Which of 11 crystals that contain selenium has a band gap of 1.10 eV, within 0.08 eV? Candidates are calculated one at a time with r2SCAN in GPAW. From earlier calculations, the candidates have the following values of formation energy:

| candidate | formation energy (eV/atom) |
|---|---|
| ZnCd7Se8 (P3m1) | -0.755 |
| Cd4HgSe5 (P6_3mc) | -0.658 |
| CdCu2SnSe4 (I-4) | -0.448 |
| InCuSeS (P-4) | -0.605 |
| Mg2Cd2Te3Se (Fmm2) | -0.877 |
| CdSeO4 (Pmn2_1) | -0.957 |
| AlGaIn6Se8 (Amm2) | -0.637 |
| FeCo2Se4 (C2/m) | -0.300 |
| Cd4Te3Se (P4/mmm) | -0.436 |
| Zr3TiSe2O6 (Pm) | -2.954 |
| CdHgPbTe2Se (Cm) | -0.419 |

Among crystals that contain selenium, earlier results show that a higher formation energy mostly goes with a smaller band gap. This guides the choice of candidates.

1. Run 1: AlGaIn6Se8, giving 0.63 eV.
2. This is too low, so the next candidate has a lower formation energy: CdSeO4, with -0.957 eV/atom. It gives 2.89 eV.
3. Linear estimate: formation energy of about -0.704 eV/atom. Nearest remaining candidate: Cd4HgSe5 (-0.658 eV/atom), giving 0.58 eV.
4. The linear estimate from the last two results is a formation energy of about -0.725 eV/atom. The closest candidate left is ZnCd7Se8, at -0.755 eV/atom, which gives 1.08 eV.

The crystal therefore meets the target 1.10 eV, which completes the search.